Adjusting the strain along [001] under uniaxial stress to bring ScGeBiTe4 (I-4m2) to a target mean nearest-neighbour distance

Aim: find the strain along [001] under uniaxial stress at which ScGeBiTe4 (I-4m2) has a mean nearest-neighbour distance of 2.9856 Å (tolerance 0.0030 Å). Method: r2SCAN, run in the unnamed plane-wave code. The available settings are 0, +1, +2 and +3 %. No runs are possible between or beyond them.

Starting at +1 % gives 2.9514 Å. As the value is too low and stretching a crystal usually moves its atoms apart, the search moves to +2 %. This gives 2.9679 Å. Drawing a straight line through the last two points puts the target near +3.1 %. The closest setting on offer is +3 %. Result: 2.9848 Å. Inside the tolerance, so search finished. Total: three runs.